Among 11 crystals of space group I-4, I look for one whose band gap is 0.891 eV within 0.100 eV. Each candidate gets its own HSE06 calculation in the unnamed code. For each candidate, the formation energy from earlier calculations is:

| candidate | formation energy (eV/atom) |
|---|---|
| BaSrAgSbO6 | −1.670 |
| MgBePb2As4 | −0.148 |
| Lu4GeSnTe2 | −0.641 |
| AlGaTe5 | −0.359 |
| ZnCdSi2As4 | −0.238 |
| AlGaCuAgTe4 | −0.435 |
| SrCaTiPtO6 | −2.409 |
| Zn2GaPN4 | −0.513 |
| MgCdPb2N4 | 0.450 |
| AlCu2BS4 | −0.717 |
| GaInAu2S4 | −0.416 |

In earlier results for crystals of space group I-4, the band gap mostly went down when the formation energy went up. This guides the search.

The search begins with MgBePb2As4. Its band gap is 0.378 eV.

That is too low, so I take a crystal with a lower formation energy next: AlGaCuAgTe4, whose formation energy is −0.435 eV/atom. It gives 0.958 eV.

This is the crystal I was looking for, so the search ends here.